**Search among crystals that contain tungsten for a given mean nearest-neighbour distance**

The question is which of 12 crystals that contain tungsten has a mean nearest-neighbour distance of 2.79 Å, within 0.04 Å. I calculate the mean nearest-neighbour distance with PBEsol in SIESTA, one candidate at a time. The table below gives the known mean atomic mass of each candidate.

| candidate | structure | mean atomic mass (u) |
|---|---|---|
| ZnWO4 | P2/c | 52.20 |
| TiTaAl9W | Fmm2 | 54.62 |
| WSnO5 | Pmn2_1 | 54.65 |
| Li8WO6 | R-3 | 22.36 |
| MgPt2W | P4/mmm | 149.58 |
| WMoO6 | P2_1/m | 46.97 |
| WO3 | Cmcm | 57.96 |
| Hf3TiW8 | R3m | 171.17 |
| NiW2 | I4/mmm | 142.12 |
| VWCN | P2/m | 65.20 |
| MgWS4 | P2/c | 56.06 |
| TaW2CN2 | P-6m2 | 98.11 |

My choice follows a trend from earlier results for crystals that contain tungsten: a higher mean atomic mass mostly means a larger mean nearest-neighbour distance.

1. For WSnO5, the first candidate, I get 1.90 Å.
2. The value lies below the target, which points to a higher mean atomic mass. The next candidate is Hf3TiW8, with 171.17 u, and it yields 2.80 Å.

That is within tolerance of the target, so this is the crystal the search was for.